### Finding the biaxial strain in the (0001) plane that gives VS2 (CdI2 type) a chosen density of states at the Fermi level

The goal here is to find the biaxial strain in the (0001) plane at which VS2 (CdI2 type) has a density of states at the Fermi level of 0.84 states/eV per atom, within 0.02 states/eV per atom. We answer this with LDA, using CP2K 2026.2. The set of allowed settings is limited to 0, +1.2, +2.4 and +3.6 %.

We start at 0 %. This gives 0.65 states/eV per atom. The first run used a setting at one end of the range, and its value came out too low. Only settings on one side remain, so the next run uses +1.2 %. It gives 0.72 states/eV per atom. The last two runs define a straight line, which crosses the target at about +3.3 %. At +3.6 %, the nearest available setting, the result is 0.96 states/eV per atom. Following a straight line through the last two points, the target should lie near +2.4 %. So the next run is at +2.4 %, the closest setting, and gives 0.83 states/eV per atom. This meets the tolerance, and the search finishes.

All runs described so far are summarised below, in the order in which they were performed.

```
strain (%)  DOS at the Fermi level (states/eV per atom)
0                                                  0.65
1.2                                                0.72
3.6                                                0.96
2.4                                                0.83
```